The aim was a strain normal to the plane of −0.6 % for Si6Ge7Sn (R3), within 0.1 %, by varying the biaxial strain in the (0001) plane. Calculations used PET-OMat-S in UPET 0.3.1. Only -1.6, -0.8, +0.8 and +1.6 % are available as settings for the runs.

The run at −1.6 % gives 0.6 %. It is known that a crystal that is stretched in a plane usually gets thinner across it. The result so far was too high, so the next setting was +0.8 %. This gave −0.3 %. From a straight line through the last two results, the target lies at about +1.60 %. At +1.6 %, the closest setting, the value is −0.6 %. This is within the tolerance, and the search ends.